We want to find the number of layers at which BN (P-6m2) has a band gap of 5.191 eV, give or take 0.010 eV. To do so, we run calculations with r2SCAN+rVV10 in VASP 6.6.1. These calculations start from structures that had already been relaxed, using rev-vdW-DF2 rather than the method applied here. It helps to keep in mind that the calculations cover just 1, 2, 3 and 4 layers, and nothing beyond these settings.

Starting at 3 layers, the calculation returns 4.973 eV. That is too low, and a single run does not show which way to move, so a second run is made at 2 layers. It gives 5.048 eV. Still short of the target, we push on to 1 layer. The run there yields 5.186 eV. This is close enough to the target of 5.191 eV, so the search stops after three runs.

For reference, all the runs mentioned so far are collected here in the order they were made.

| layers | band gap (eV) |
|---|---|
| 3 | 4.973 |
| 2 | 5.048 |
| 1 | 5.186 |